For GeS (rock salt), we search for the pressure at which the mean nearest-neighbour distance equals 2.66 Å within 0.01 Å. All runs use PET-OMat-S in UPET 0.3.1. Runs are possible at 0, 2.5, 5 and 7.5 GPa, and at no other setting.

A first run at 0 GPa returns 2.72 Å.

We know that pressure usually brings the atoms closer together. With the current value too high, this points to 5 GPa, which yields 2.66 Å.

That is close enough to the target 2.66 Å, and the search ends. It takes two runs in total.